Bismuth-doped crystals screened for change in volume per atom

The target is a change in volume per atom of 4.29 %, within 0.20 %. The candidates are 13 bismuth-doped crystals. They are calculated one after the other with PBE in the unnamed code. We start from earlier calculations of the distance to the site's neighbours. The table gives it for every candidate.

<table>
<tr><th>candidate</th><th>crystal structure</th><th>defect</th><th>mean distance to neighbours (Å)</th></tr>
<tr><td>CdHgTeSe</td><td>R3m</td><td>Bi-doped, cell of 28 atoms</td><td>2.86</td></tr>
<tr><td>GeSnO4</td><td>Cmmm</td><td>Bi-doped, cell of 24 atoms</td><td>2.19</td></tr>
<tr><td>Hf2TiVN4</td><td>P2/m</td><td>Bi-doped, cell of 32 atoms</td><td>2.37</td></tr>
<tr><td>Si3Ge2Sn2C3</td><td>R3m</td><td>Bi-doped, cell of 40 atoms</td><td>2.36</td></tr>
<tr><td>Ti3WO8</td><td>Cmmm</td><td>Bi-doped, cell of 24 atoms</td><td>2.29</td></tr>
<tr><td>ZnS</td><td>R3m</td><td>Bi-doped, cell of 40 atoms</td><td>2.62</td></tr>
<tr><td>Ni8Si3Ge5</td><td>Pm</td><td>Bi-doped, cell of 32 atoms</td><td>2.60</td></tr>
<tr><td>NbVZnCdO7</td><td>P1</td><td>Bi-doped, cell of 44 atoms</td><td>2.37</td></tr>
<tr><td>Si2GeSn</td><td>R3m</td><td>Bi-doped, cell of 28 atoms</td><td>2.72</td></tr>
<tr><td>Ta2SiGe</td><td>Imm2</td><td>Bi-doped, cell of 32 atoms</td><td>2.99</td></tr>
<tr><td>ZrTi3N4</td><td>Cmmm</td><td>Bi-doped, cell of 32 atoms</td><td>2.34</td></tr>
<tr><td>SiGe6C</td><td>P3m1</td><td>Bi-doped, cell of 32 atoms</td><td>2.66</td></tr>
<tr><td>SiGe6</td><td>R-3m</td><td>Bi-doped, cell of 42 atoms</td><td>2.73</td></tr>
</table>

For bismuth-doped crystals, distance to the site's neighbours and change in volume per atom mostly move in opposite directions in earlier results. A larger distance to the site's neighbours thus points to a smaller change in volume per atom. This rule is limited to bismuth-doped crystals.

We start with Bi-doped ZrTi3N4, which gives 2.79 %.

Below target. We move to a smaller distance to the site's neighbours and calculate Bi-doped GeSnO4, at 2.19 Å. This gives 6.90 %.

A straight line through the two latest results hits the target at a distance to the site's neighbours of roughly 2.29 Å. The best match left is Bi-doped Ti3WO8 with 2.29 Å. Its value is 6.52 %.

The range from 2.29 Å to 2.34 Å is where the wanted distance to the site's neighbours should lie. That range follows from the results so far and the rule that guided the search. It contains no untried candidate. The closest result was 2.79 %, for Bi-doped ZrTi3N4. The search ends here without a match.